For LaCuSeO (P4/nmm), the biaxial strain in the (110) plane is varied until the density reaches 6.803 g/cm³ within 0.020 g/cm³. Each run is a PBE calculation in Quantum ESPRESSO 7.5. Results are available for -2, -1, 0, +1 and +2 %, and nowhere in between.

The search opens with a run at -2 %, which gives 6.881 g/cm³. The value so far is too high. Since stretching a crystal usually lowers its density, the next run uses -1 %, which gives 6.802 g/cm³. Since this lies within the tolerance of the target, no further runs are needed.